Which pressure gives TiNbAlRu (F-43m) a density of states near the Fermi level of 1.167 states/eV per atom? We accept any result within 0.007 states/eV per atom. To find out, we run PBEsol calculations in VASP. Keep in mind that only a few settings are available. They are 0, 2.5, 5, 7.5 and 10 GPa.

The first run is at 0 GPa. It gives 1.295 states/eV per atom. The first run sat at one end of the range of settings, and its result came out too high. That leaves settings on one side only. The next run, at 5 GPa, gives 1.226 states/eV per atom. From the last two runs, a linear estimate gives about 9.3 GPa. The nearest available setting is 10 GPa. It yields 1.162 states/eV per atom. This result is within the tolerance. No more runs are needed.